### A crystal with a specified formation energy from among crystals that contain lead

We sought which of 14 crystals that contain lead has a formation energy of -0.596 eV/atom, within 0.080 eV/atom, calculating the formation energy one candidate at a time with SevenNet-0 in SevenNet. The following table collects the volumes per atom of the candidates, which are known from earlier calculations.

| candidate | volume per atom (Å³) |
|---|---|
| LaPb3 (Cu3Au type) | 30.8 |
| MgSnPbSe3 (P3m1) | 26.3 |
| NiCu2PbS4 (I-4) | 20.1 |
| BaTi3Pb2O9 (Cmmm) | 12.7 |
| PbAs2O6 (P-31m) | 13.3 |
| PbSe (rock salt) | 30.1 |
| Cs2HgPbBr6 (P4/mmm) | 40.1 |
| GePb3S4 (P4/mmm) | 25.7 |
| Pb3Se2S (P-3m1) | 29.1 |
| ZrPbS2F2 (P4mm) | 17.4 |
| HfZn2PbO6 (R3) | 12.3 |
| Ti2SnPbO6 (P4/mmm) | 12.4 |
| HfFePb (P-62m) | 19.5 |
| SnPbSO2 (I4mm) | 16.8 |

For crystals that contain lead, earlier results indicate that the formation energy is mostly higher where the volume per atom is larger. We use this to guide the choice.

The first candidate is LaPb3, with a calculated formation energy of -0.447 eV/atom.

The value lies above the target, and the next candidate, Pb3Se2S, has a smaller volume per atom of 29.1 Å³. It yields -0.562 eV/atom.

This matches the target of -0.596 eV/atom within the tolerance, so this crystal is the one in question.